We sought the strain along [001] under uniaxial stress at which the volume per atom of Na2Zn2SeC (P4mm) reaches 17.26 Å³, within 0.04 Å³, using PBEsol calculations in VASP 6.6.1. Only the settings -2.4, -1.2, 0, +1.2 and +2.4 % are accessible in the present set of runs.

At 0 %, the initial calculation yields 17.47 Å³. At this stage the result was too high. It is known that stretching a crystal usually gives it more volume, so -2.4 % was chosen next, giving 17.06 Å³. Linear estimation from the last two results places the target near -1.2 %, so we ran -1.2 %, which yields 17.26 Å³. Since this result is within the tolerance, no further runs were needed. In total, the search took three runs.

For completeness, the table below gives every run described above in chronological order.

```
strain (%)	volume per atom (Å³)
0	17.47
-2.4	17.06
-1.2	17.26
```